For ZnPbNCl (P3m1), we search for the biaxial strain in the (0001) plane that gives a mean nearest-neighbour distance of 2.1179 Å, within 0.0020 Å. Each run uses rev-vdW-DF2 in VASP. We pick the answer from -3, -1.5, 0, +1.5 and +3 %, because those are the only settings we can run.

We start at −3 % and get 2.1128 Å. With the value too low, we turn to −1.5 %, because stretching a crystal usually moves its atoms apart. This run gives 2.1209 Å. No setting reaches 2.1179 Å within the tolerance. The target lies between the results for −3 % and −1.5 %, but neither comes close enough. The closest is −1.5 %, with 2.1209 Å. A straight line between the two results reaches 2.1179 Å at about −2.1 %.